### Progress report: biaxial strain in the (0001) plane and the density of SiGe2Sn (P3m1)

This part concerns SiGe2Sn (P3m1). Using PET-OMat-S calculations in UPET, I search for the biaxial strain in the (0001) plane at which its density is 4.58 g/cm³, give or take 0.01 g/cm³. I can only run calculations at the following settings: -1.6, -0.8, 0, +0.8 and +1.6 %.

I started at 0 %, which gives 4.70 g/cm³. The value so far was too high. Since stretching a crystal usually lowers its density, I moved to +0.8 %, on the side this points to, and obtained 4.64 g/cm³. Drawing a straight line through the last two results, I estimate the target at roughly +1.60 %. I ran the closest available setting, +1.6 %, and got 4.58 g/cm³. With that, the target of 4.58 g/cm³ is met within the tolerance, after three runs in total.